Screening crystals of the CdI2 type to match a target maximum zone-centre phonon frequency without LO shift

In this example we had 11 crystals of the CdI2 type and wanted to find one with a maximum zone-centre phonon frequency without LO shift of 577 cm⁻¹, within 20 cm⁻¹. We calculated the maximum zone-centre phonon frequency without LO shift with LDA in SIESTA, one candidate at a time.

Before starting, we collected the mean nearest-neighbour distance of every candidate from earlier calculations, as shown in the following table.

```
candidate	mean nearest-neighbour distance (Å)
SiO2	1.78
HfTe2	2.84
ZrS2	2.53
HfSe2	2.64
TiTe2	2.73
SiS2	2.30
Ta2C	2.17
TiS2	2.39
HfO2	2.07
BaGe2	2.82
NbS2	2.45
```

We used a trend seen in earlier results for crystals of the CdI2 type: those with a larger mean nearest-neighbour distance mostly had a lower maximum zone-centre phonon frequency without LO shift. This guided which candidate we picked.

The search started with HfTe2. The calculation gave 188 cm⁻¹.

Since the value was too low, the next candidate needed a smaller mean nearest-neighbour distance. We took SiS2 (2.30 Å), which gave 578 cm⁻¹.

This was the crystal we had been looking for, so the search stopped here.